This example searches 14 crystals of four elements for a Debye temperature of 380.5 K, within 20.0 K. Using UPET with PET-MAD-S 1.6, we calculate the candidates one by one.

For each candidate, the volume per atom is known from earlier calculations:

| candidate | structure | volume per atom (Å³) |
|---|---|---|
| ZrMoSiC | R3m | 14.5 |
| YScInN3 | Imm2 | 12.9 |
| Ta2NbWS8 | P2/m | 19.0 |
| Mg4TeSe2S | I-42m | 27.0 |
| Mg3Zn3Te5Se | P3m1 | 30.0 |
| Cd2HgTeS2 | P3m1 | 28.7 |
| Cd3HgTe2S2 | P3m1 | 30.2 |
| Cd5Te2SeS2 | R3m | 29.8 |
| Zn6TeSe3S2 | P3m1 | 22.6 |
| Ba2ZrTiO6 | Fm-3m | 13.7 |
| HfSi3Pb2N8 | C2 | 12.6 |
| Cd5PbTeSe5 | Cm | 30.8 |
| Ru2Mo2As3C | P3m1 | 14.0 |
| HfTiSiN | R3m | 13.8 |

In earlier results for crystals of four elements, the volume per atom and the Debye temperature have mostly moved in opposite directions, so that a larger volume per atom usually means a lower Debye temperature. We follow this pattern when choosing the next candidate.

The first candidate is Cd3HgTe2S2, with a Debye temperature of 148.9 K.

That is too low, so the next candidate should have a smaller volume per atom: Ta2NbWS8, at 19.0 Å³. It gives 392.3 K.

That is close enough to 380.5 K, and the search ends with this crystal.